Here is how I found the biaxial strain in the (0001) plane at which ZnCd5Se3S3 (P3m1) has a volume per atom of 26.42 Å³, to within 0.03 Å³. All runs were done with r2SCAN in VASP. The settings open to us are -1, -0.5, 0, +0.5 and +1 %, and no other values can be run.

At 0 %, the first calculation came out at 26.13 Å³. The value so far was too low, and since stretching a crystal usually gives it more volume, the next setting had to lie on the side that corrects this. I chose +1 %, which gave 26.43 Å³. Since this lies within the tolerance, the search was complete after two runs.